Question: at what volume per atom does the pressure of Ta (diamond) reach -2.7 GPa, within 0.8 GPa? I answered this with BLYP calculations in the unnamed plane-wave code. Only 26.285, 27.479, 29.869, 31.064, 32.258 and 33.453 Å³ can be run, and nothing in between.

At 27.479 Å³ the result is 6.1 GPa.

The value so far is too high. Since a smaller volume means a higher pressure, the next setting to try is 31.064 Å³, which gives -2.3 GPa. The target was -2.7 GPa, and this result is within the tolerance, which ends the search.